We're looking among 13 crystals of four elements for one with an effective electron mass of 0.608 mₑ, give or take 0.020 mₑ. Each candidate is calculated with HSE06 in VASP, one after the other. We took the structures as relaxed with r2SCAN and then ran the calculations on them. The table below lists the minimum direct gap for every candidate, taken from earlier calculations.

```
candidate,minimum direct gap (eV)
Na2BiSbO4 (C2),2.03
Hf2AlPt2Sb (I-42d),1.36
ZrSi2GeO8 (Pm),3.20
ZrHf2GeO8 (C2/m),4.06
Ge8Te4SeS3 (R-3m),0.50
Al2InAsP2 (P3m1),2.52
Ag4SiGeS6 (P1),2.00
Sc2In2BN5 (R3m),2.47
Al2CuAsSe2 (I-4m2),1.85
Ba2ZrTiS6 (Fm-3m),0.74
CaMgC2O6 (R-3),7.68
MgGaInO4 (Imma),3.91
Al6SbAs3P2 (P3m1),1.19
```

For crystals of four elements, the minimum direct gap and the effective electron mass have mostly risen together in earlier results: a larger minimum direct gap, a larger effective electron mass. That tells us where to look next. First we calculate Sc2In2BN5. The result is 0.358 mₑ. The result is below the target, so we pick a crystal with a larger minimum direct gap, namely MgGaInO4 at 3.91 eV, and get 0.290 mₑ. The rule of thumb doesn't hold for MgGaInO4: the result got further from the target, so other things matter besides the minimum direct gap. We're under the target, so the next candidate should have a larger minimum direct gap. ZrHf2GeO8 has 4.06 eV, and it comes out at 0.615 mₑ. This result falls within the tolerance, which makes this crystal the one being looked for.